I looked for the pressure that brings the volume per atom of Zr3Al (Cu3Au type) to 20.274 Å³, within 0.070 Å³, using PBE in VASP. Keep in mind that runs are only possible at 0, 2, 4, 6 and 8 GPa, so the answer has to be one of those settings.

First run: 0 GPa, giving 21.026 Å³.

The value so far is too high. Since pressure lowers the volume per atom, the next setting to try is 4 GPa, which gave 20.257 Å³.

That's within the tolerance, so the search is done.

For exactly 20.274 Å³, interpolation between runs gives a setting of about 3.91 GPa.